The effective hole mass of NaH (rock salt) should come to 1.04 mₑ, within 0.05 mₑ. Calculations in SIESTA with PBE show at which share of Na replaced by Li this happens. Runs are possible only at 0, 25, 50 and 100 %.

The first run, at 50 %, gives 0.71 mₑ.

The value lies below the target, and a single point gives no direction. We therefore try 100 % and get 0.44 mₑ.

The value moved away from the target. We turn around and try 25 %, which gives 1.01 mₑ.

That is within the tolerance. The search ends after three runs.